The aim is to find the pressure that brings the bulk modulus of Nb (bcc) to 195.04 GPa, to within 1.00 GPa. Calculations use PBEsol in Quantum ESPRESSO 7.5. Runs can only be done at 0, 2, 4, 6 and 8 GPa.

A first run at 0 GPa returns 180.51 GPa.
Starting from an extreme setting left just one direction open once the first value proved too low. Next in line is 2 GPa, which yields 187.89 GPa.
Next, a linear estimate: about 3.9 GPa. The nearest available setting is 4 GPa, and it gives 195.14 GPa.
The target of 195.04 GPa is thus met within the tolerance after three runs.